## Search over strain along [0001] under uniaxial stress for the target maximum zone-centre phonon frequency without LO shift of NaScO2 (R-3m)

We looked for the strain along [0001] under uniaxial stress at which the maximum zone-centre phonon frequency without LO shift of NaScO2 (R-3m) comes to 514 cm⁻¹, allowing a tolerance of 1 cm⁻¹. Each run used PBE in VASP. Calculations are available only at the following settings: -2.4, -1.2, 0, +1.2 and +2.4 %.

A first calculation at 0 % yields 518 cm⁻¹. The value is above the target. With only one point the direction is not yet known, so we tried +2.4 % next and got 511 cm⁻¹. From the last two runs, a linear estimate places the target at about +1.4 %. At +1.2 %, the closest available setting, the result is 514 cm⁻¹. The search is finished: the result lies within the tolerance, reached in three runs.